**Screening of crystals that contain tin for a given Young's modulus**

This section searches 16 crystals that contain tin for a Young's modulus of 47.2 GPa ± 3.0 GPa. Calculations use PET-OMAD-S in UPET 0.3.1, one candidate at a time. The table lists the volume per atom of every candidate, taken from earlier calculations.

```
candidate,volume per atom (Å³)
SrMg2InSn (I4mm),27.25
LaSn3 (Cu3Au type),26.60
Lu3In2Pt3Sn (Amm2),20.33
Ge7Sn (Pmn2_1),24.20
SnSe (rock salt),26.28
SnSiO4 (I-4),17.80
SiGe3Sn2 (Cm),25.83
Ge3SnSe4 (Cmmm),22.64
ZnAg2SnS4 (I-42m),22.25
Zn2Sn2TeSe3 (P4/mmm),23.45
La2Sc2SiSn (I4mm),26.24
SiGe2Sn2Pb3 (Fmm2),31.78
Ba2TiSnO6 (Fm-3m),13.29
Rb2SnI6 (Fm-3m),41.67
Cu2AgAuSn2 (I4mm),17.68
CuAg2Sn (Pmm2),16.75
```

Trend used for selection, valid for crystals that contain tin: a larger volume per atom usually goes with a lower Young's modulus, according to earlier results.

For Zn2Sn2TeSe3, the first candidate, the calculation gives 67.7 GPa.

The value is too high. La2Sc2SiSn, whose volume per atom is larger at 26.24 Å³, is calculated next and gives 65.0 GPa.

This is too high, so a crystal with a larger volume per atom is next: SrMg2InSn, with 27.25 Å³. It gives 54.9 GPa.

Since the value is above the target, SiGe2Sn2Pb3 is chosen for its larger volume per atom (31.78 Å³). Result: 46.0 GPa.

Search complete: this crystal meets 47.2 GPa.